At which isotropic strain does the volume per atom of CoPdO2 (R-3m) come to 10.1 Å³, to within 0.1 Å³? Calculations with PBE in the unnamed code are used to find out. Settings other than -3.53, -3.19, -1.51, 0 and +1.13 % cannot be run.

The search starts at 0 %, with a result of 10.6 Å³. So far the value is too high. It is known that a stretched lattice has more volume per atom. The next setting is therefore -3.19 %, which gives 9.6 Å³. A straight line through the last two points meets the target at about -1.59 %, so the next run is at -1.51 %, the nearest available setting. It gives 10.1 Å³. The deviation from the target is within the tolerance, which ends the search.

The runs described above are listed below in the order in which they were performed.

\begin{tabular}{lr}
\hline
strain (\%) & volume per atom (Å³) \\
\hline
0 & 10.6 \\
-3.19 & 9.6 \\
-1.51 & 10.1 \\
\hline
\end{tabular}